# Search over biaxial strain in the (11-20) plane for a chosen volume per atom of Ge3Sn3N8 (R-3m)

Calculations with PBEsol in VASP are used to find the biaxial strain in the (11-20) plane at which Ge3Sn3N8 (R-3m) has a volume per atom of 11.49 Å³, within 0.03 Å³. Runs are available only at the following settings: -2, -1, 0, +1 and +2 %.

At 0 %, the first run yields 11.56 Å³. The result is too high, and because stretching a crystal usually gives it more volume, the search moves to −1 %. This run gives 11.39 Å³. Between −1 % and 0 % the result passes the target of 11.49 Å³, but both values stay outside the tolerance and no further setting is available. The best result is 11.56 Å³, at 0 %. A straight line through the two results reaches the target at about −0.4 %.